The minimum direct gap of Li2GeTeO6 (R3) is calculated at several values of biaxial strain in the (11-20) plane with HSE06@PBE in GPAW 26.7.0, until it reaches 3.219 eV to within 0.010 eV. Before these calculations, the structures had been relaxed using PBE. The settings open to calculation are limited to -1.5, -1, -0.5 and 0 %.

The initial calculation, at −1.5 %, returns 3.463 eV. A value above the target from the first run, taken at an end of the range, leaves only one direction open. Next in that direction is −1 %, with a result of 3.386 eV.

A linear estimate from the last two runs puts the target at roughly +0.08 %. The closest setting available is 0 %, and it gives 3.223 eV. The target is met at 0 %, where the value is 3.223 eV. The search took three runs.